Matching a target minimum direct gap among crystals of space group Fmm2

The question is which of 8 crystals of space group Fmm2 has a minimum direct gap of 5.0 eV, to within 0.2 eV. We answer it with PBEsol calculations in GPAW, one candidate at a time. The calculations start from structures relaxed with PBE. The following table gives the mean atomic mass of each candidate, available before the search.

| candidate | mean atomic mass (u) |
|---|---|
| Li3PSe2S2 | 34.23 |
| Si3SnO8 | 27.58 |
| Mg2Zn2TeSe3 | 67.99 |
| AlGaIn2N4 | 47.80 |
| Al2Ga2PN3 | 33.30 |
| Si3CO8 | 18.69 |
| ZrSi3O8 | 25.29 |
| SiSnSe4 | 77.11 |

The choice follows a trend from earlier results for crystals of space group Fmm2: those with a higher mean atomic mass mostly show a smaller minimum direct gap.

We start with SiSnSe4, whose minimum direct gap comes out at 0.9 eV.

Since the result is too low, the next candidate has a lower mean atomic mass. For Al2Ga2PN3 (33.30 u), we obtain 1.1 eV.

This is too low, so we turn to a crystal with a lower mean atomic mass: Si3CO8, with 18.69 u, gives 5.4 eV.

The last two results place the target at a mean atomic mass of about 20.05 u on a straight line. Nearest among the remaining crystals is ZrSi3O8 (25.29 u), which gave 4.9 eV.

This crystal meets the requirement, and no further candidates need checking.